The question is which shear strain between [001] and [110] brings the band gap of MgO (rock salt) to 4.543 eV, within 0.010 eV. Calculations with LDA in Elk answer it. The structures were relaxed beforehand with r2SCAN. The set of possible settings is limited to 0, +1.5, +3 and +4.5 %.

Starting at 0 % yields 4.711 eV.

The first setting lay at the edge of the range. The resulting value was too high. The search could only continue in one direction. It continued with +1.5 %. The value there is 4.651 eV.

A straight line through the last two results points to roughly +4.2 %. The next run uses +4.5 %, the nearest setting. It yields 4.518 eV.

The runs at +1.5 % and +4.5 % bracket the target. So +3 %, in between, comes next. It gives 4.587 eV.

No setting meets the target. The neighbouring settings +3 % and +4.5 % bracket 4.543 eV. Neither result is within the tolerance. The closer one is +4.5 %, at 4.518 eV. A straight line between the two reaches 4.543 eV at about +4.0 %.

All runs appear below in the order in which they were made.

| strain (%) | band gap (eV) |
|---|---|
| 0 | 4.711 |
| 1.5 | 4.651 |
| 4.5 | 4.518 |
| 3 | 4.587 |